## Which of the crystals that contain aluminium has the wanted band gap

Find which of 11 crystals that contain aluminium has a band gap within 0.100 eV of 3.527 eV. Each candidate is calculated in turn, using PBEsol in Quantum ESPRESSO. Before these calculations, the structures were relaxed with PBE. Each candidate's mean atomic mass is already available and is listed here.

```
candidate	structure	mean atomic mass (u)
AlGaCuO4	R3m	32
ScAl2GaN4	P2/m	28
Ga3AlAs4	P-43m	67
Al2GaInO6	Cm	33
MnAl4CoNi4	P4mm	46
TiAlCoNi	P4mm	48
TaAlO4	P-1	45
Al5GaN6	Cm	24
Al3InO6	Cm	29
AlWN2	P3m1	60
AlGa2InSe6	R3	76
```

We are guided by earlier results for crystals that contain aluminium: where the mean atomic mass is higher, the band gap is mostly smaller.

Candidate 1 is Ga3AlAs4, with a band gap of 0.456 eV. Too low. We therefore take AlGaCuO4, whose mean atomic mass is lower (32 u), and obtain 0.000 eV. Against expectation, AlGaCuO4 moved away from the target. The mean atomic mass is therefore not decisive on its own. The search continues. Since the value falls short of the target, we choose a lower mean atomic mass: Al5GaN6 (24 u), which gives 3.498 eV. That matches the target within the tolerance, and the search is complete after three runs.